The question is at which thickness of a film with (10-10) faces the mean nearest-neighbour distance of TiSiC2 (P6_3mc) reaches 1.8681 Å, within 0.0020 Å. Calculations with PET-OMAD-S in UPET answer it. Runs are available only at 5.5, 8.3, 11.1 and 13.8 Å.

The first run, at 13.8 Å, gives 1.8888 Å.

The starting setting was the most extreme one available. Its value exceeded the target. Settings on the far side do not exist, so the search moved the other way. With 8.3 Å, the value is 1.8670 Å. The search finished after two runs. The last result is within the tolerance.